This brief seeks the biaxial strain in the (001) plane that brings the volume per atom of TiTa2Al9 (Fmmm) to 15.77 Å³ within 0.02 Å³, using r2SCAN in the unnamed plane-wave code. The choice of setting is confined to 0, +0.5, +1 and +1.5 %.

A first run at +1 % yields 15.92 Å³. So far the value is too high. It is known that stretching a crystal usually gives it more volume. Accordingly, 0 % is tried next and gives 15.65 Å³. By a linear estimate the target lies at about +0.44 %. The nearest setting is +0.5 %, and it returns 15.78 Å³. That is close enough to 15.77 Å³, and the search finishes here.